Searching crystals of space group R3m that contain phosphorus for a chosen elastic constant C11

This search runs through 12 crystals of space group R3m that contain phosphorus, one PET-OMat-S calculation in UPET at a time, until an elastic constant C11 of 119.01 GPa, within 8.00 GPa, turns up. The table below shows the formation energy of every candidate, taken from earlier calculations.

```
candidate   formation energy (eV/atom)
B4SbAsP2                         -0.01
Ga4SbAs2P                        -0.26
TiNbPC                           -0.81
In5AsP4                          -0.23
Ga5Sb2P3                         -0.23
Ga2AsP                           -0.37
GaIn6As6P                        -0.22
In5As4P                          -0.23
In5Sb4P                          -0.10
Ga4InSb3P2                       -0.18
Al4PN3                           -1.01
GaAlP2                           -0.52
```

In earlier results for crystals of space group R3m that contain phosphorus, candidates whose formation energy is higher mostly have an elastic constant C11 that is lower. This guides which one the search tries.

The search starts with GaAlP2. Its elastic constant C11 is 151.68 GPa. To bring the value down, we try Ga2AsP, with a formation energy of -0.37 eV/atom, which is higher. It returns 128.87 GPa. The last two results, joined by a straight line, suggest a formation energy of about -0.31 eV/atom. Among those left, Ga4SbAs2P (-0.26 eV/atom) fits best. Its result is 106.54 GPa. The search rule and the data collected over three runs agree on where to look: a formation energy between -0.37 eV/atom and -0.26 eV/atom. The list of untried candidates, however, holds nothing in that interval, and the search ends there. Of all the crystals tested, Ga2AsP comes closest, with 128.87 GPa.